Setting the birefringence of LuF3 (P-3m1) by varying the pressure

The aim is the pressure at which LuF3 (P-3m1) has a birefringence of 0.0129, to within 0.0006. Calculations use PBEsol in VASP. Runs are restricted to 0, 4, 8 and 12 GPa, and the search is confined to these settings.

The first run, at 4 GPa, gives 0.0064. The value is too low. One run gives no direction, so the next run is at 12 GPa, giving 0.0127. Since the result is within the tolerance, the search ends.